Matching a set density within a group of crystals that contain titanium

Goal: a density of 6.3 g/cm³ ± 0.2 g/cm³ among 10 crystals that contain titanium. Candidates are calculated one by one (r2SCAN, VASP).

Candidates with their known mean atomic mass:

```
candidate     structure  mean atomic mass (u)
TiAl2O5            Cmcm                  22.7
Ti5Ta             P-62m                  70.0
TiTa2Nb2MoN6        P-6                  64.6
TiTa4N5           P-6m2                  84.2
Sr3ZrTi2O9         Cmmm                  39.6
TiSnO4            I-4m2                  38.4
Ti3SiC4           P-43m                  27.5
TiVPb2O6         P4/mmm                  60.9
Ti3Rh5             Pbam                  82.3
Zr3TiSi4             Pm                  54.2
```

In earlier results for crystals that contain titanium, mean atomic masses and densities mostly rise together, a higher mean atomic mass going with a higher density. This guides the choice.

For Ti3SiC4, tried first, the density comes out at 3.7 g/cm³.

The result is too low. Sr3ZrTi2O9, with the higher mean atomic mass of 39.6 u, follows and gives 5.2 g/cm³.

A linear estimate places the target near a mean atomic mass of 48.5 u. Of the remaining candidates, Zr3TiSi4 (54.2 u) is closest and yields 5.3 g/cm³.

Too low. Next is TiTa2Nb2MoN6, whose mean atomic mass is higher (64.6 u). Result: 9.6 g/cm³.

The last two results, joined by a straight line, point to a mean atomic mass near 56.6 u. TiVPb2O6, at 60.9 u, comes nearest and gives 8.5 g/cm³.

No remaining candidate lies in the required mean atomic mass window of 54.2 u to 60.9 u, which follows from the results and the rule that guided the search. The search therefore stops here, after five runs. Closest was Zr3TiSi4, at 5.3 g/cm³.